We searched 10 films with (001) faces for one with an ionisation energy of 6.227 eV (within 0.100 eV). Candidates were calculated one after another with SCAN in VASP. The structures used here had been relaxed beforehand with PBEsol. The band gap of each candidate was already known from earlier calculations and is listed below.

| candidate | crystal structure | film | band gap (eV) |
|---|---|---|---|
| TaAlTeO3(001) | – | 10 Å, Te at the surface | 0.232 |
| LuVO4(001) | I4_1/a | 11.0 Å | 2.850 |
| KF(001) | rock salt | 5.3 Å | 5.929 |
| PbSe(001) | rock salt | 12.2 Å | 1.120 |
| MgO(001) | rock salt | 10.5 Å | 4.223 |
| ZrO2(001) | P2_1/c | 10.4 Å | 3.993 |
| MgTa2O6(001) | P4_2/mnm | 18.4 Å | 3.051 |
| YNbO4(001) | P2/c | 7.9 Å | 3.972 |
| TiO2(001) | Pnma | 4.5 Å | 2.529 |
| LaY2N3(001) | – | 15 Å, La at the surface | 0.527 |

The choice followed earlier results for films with (001) faces, in which a larger band gap was mostly accompanied by a higher ionisation energy. The search began with MgTa2O6(001). Its ionisation energy was 7.801 eV. This was too high, so a crystal with a smaller band gap came next: PbSe(001), whose band gap is 1.120 eV. It gave 4.548 eV. From a linear estimate through the last two results, the target lay near a band gap of 2.117 eV. Of the candidates left, TiO2(001) came closest with 2.529 eV. It gave 6.686 eV. After three runs, the search was stopped. The earlier results and the search rule pointed to a band gap between 1.120 eV and 2.529 eV for a target of 6.227 eV. No untried candidate lay in that interval, and the nearest value found was 6.686 eV, for TiO2(001).